Among 15 crystals of space group C2/m, we look for one with a maximum zone-centre phonon frequency without LO shift of 495.0 cm⁻¹, within 20.0 cm⁻¹. We calculate candidates one by one with SevenNet-l3i5 in SevenNet 0.13.0. Earlier calculations give the mean nearest-neighbour distance of each candidate:

```
candidate  mean nearest-neighbour distance (Å)
LuYNi4Si4                                2.436
Sr2CuAuO4                                2.106
MgBi2O6                                  2.067
HfSi3S8                                  2.289
BaCa5                                    3.969
CoPd2Rh                                  2.683
HfV2C3                                   2.109
Lu3In2N5                                 2.355
Ni3Bi4                                   2.737
Co5Rh                                    2.454
TlAu7O4                                  2.085
Sc5Al2As7                                2.672
CaAl2Ga2                                 2.713
Ni2PdPt                                  2.619
Fe2Ni5                                   2.470
```

The choice follows a trend seen in earlier results for crystals of space group C2/m. Those with a larger mean nearest-neighbour distance mostly have a lower maximum zone-centre phonon frequency without LO shift.

The first candidate is CoPd2Rh. It gives 235.6 cm⁻¹. We need a higher value, so we choose TlAu7O4, with a smaller mean nearest-neighbour distance of 2.085 Å. Its result is 598.2 cm⁻¹. A linear estimate from the last two results points to a mean nearest-neighbour distance of about 2.255 Å. We take HfSi3S8, at 2.289 Å the closest remaining candidate, and obtain 490.1 cm⁻¹. That value matches the target, 495.0 cm⁻¹, and the search ends after three runs.